The question was which of 10 crystals of space group Cm that contain phosphorus has an effective hole mass of 0.172 mₑ, within 0.009 mₑ. I calculated the effective hole mass one candidate at a time with PBEsol in Quantum ESPRESSO 7.5.

From calculations done before, the minimum direct gap of each candidate is as follows:

| candidate | minimum direct gap (eV) |
|---|---|
| AlGaIn4P6 | 0.955 |
| In7AsP6 | 0.385 |
| Ga7AsP6 | 1.544 |
| In5BP6 | 0.569 |
| AlGa3AsP3 | 1.449 |
| Al4As3P | 1.680 |
| Ga4InSb2P3 | 0.310 |
| Ga4InP5 | 1.404 |
| Al3B3P2N4 | 1.581 |
| Al3Ga2As2P3 | 1.661 |

Earlier results for crystals of space group Cm that contain phosphorus show that those with a larger minimum direct gap mostly have a larger effective hole mass as well, so I used that to guide the choice.

Al3B3P2N4 came first and gave 0.968 mₑ. That is too high, so the next candidate needed a smaller minimum direct gap: Ga4InSb2P3, with 0.310 eV. It gave 0.077 mₑ. Going by a straight line through the last two results, a minimum direct gap of about 0.446 eV should hit the target. That made In7AsP6, with 0.385 eV, the next choice, and it gave 0.084 mₑ. With the result too low, AlGaIn4P6 came next because of its larger minimum direct gap (0.955 eV). It gave 0.174 mₑ. So the answer is AlGaIn4P6, at 0.174 mₑ. It took four runs.